Here we look for the biaxial strain in the (0001) plane at which the density of MoSe2 (P6_3/mmc) equals 7.43 g/cm³, within 0.01 g/cm³, based on LDA calculations in Quantum ESPRESSO 7.5. Runs are available only at the following settings: -2.25, -1.5, -0.75 and 0 %.

At 0 %, the starting point, the result is 7.27 g/cm³.
Going to -0.75 % is the natural next step, because the value is too low and stretching a crystal usually lowers its density. The run at -0.75 % gives 7.35 g/cm³.
A straight line through the last two runs reaches the target at about -1.50 %. The nearest available setting is -1.5 %, which gives 7.43 g/cm³.
That is within the tolerance, so the search ends here.